Finding the pressure that gives Cs2TiCl6 (Fm-3m) a desired minimum direct gap

The question addressed here is at which pressure the minimum direct gap of Cs2TiCl6 (Fm-3m) reaches 2.210 eV, within 0.006 eV, and it is answered by PBEsol calculations in VASP 6.6.1. Calculations are available only at 0, 1.5, 3, 4.5 and 6 GPa, so the answer can be given only in terms of these settings.

A first calculation at 0 GPa gives a value of 2.255 eV. With the first run at one end of the range producing a value that was too high, only settings lying on one side were left to examine. Of these, 3 GPa came next, and the result was 2.173 eV. From a straight line through the last two results, the target should be reached at about 1.6 GPa, and the run at the nearest available setting, 1.5 GPa, yields 2.206 eV. No further calculation is required, as this result already lies within the tolerance.

For reference, the table that follows lists every run discussed so far, arranged in the sequence in which it was performed.

```
pressure (GPa)  minimum direct gap (eV)
0                                 2.255
3                                 2.173
1.5                               2.206
```